A crystal with a chosen longitudinal speed of sound among crystals that contain iron

You wanted to know which of the 11 crystals that contain iron has a longitudinal speed of sound of 4.53 km/s, within 0.07 km/s. Since the longitudinal speed of sound has to be calculated for one candidate at a time, I ran them one after another with MACE-MPA-0 in MACE 0.3.16. From earlier calculations, the volume per atom of each candidate is already known, as the table below shows.

```
candidate    structure  volume per atom (Å³)
Fe3Co2Ni          Cmmm                11.684
Fe2Co3Ni6Ru         Cm                11.371
Al4FeHgSe8       F-43m                22.581
ScFePd            Imma                16.189
Fe7NiPt8          Cmmm                14.012
Fe2NiPt           P2/m                12.883
Sc3Zr3FeTe2       Amm2                21.475
MnFeNi2          I-4m2                11.640
ScIn3Fe2S8        R-3m                21.492
ScFeO3             R32                11.396
SrScFe4Ge4        C2/m                16.434
```

Earlier results for crystals that contain iron show that those with a larger volume per atom mostly have a lower longitudinal speed of sound, and I used this to guide the choice.

To begin with I took Al4FeHgSe8, which gave 4.23 km/s.

Since the result was below the target, I moved to Sc3Zr3FeTe2, with a smaller volume per atom of 21.475 Å³, and got 4.48 km/s.

That matches 4.53 km/s, so this crystal is the one the search was after.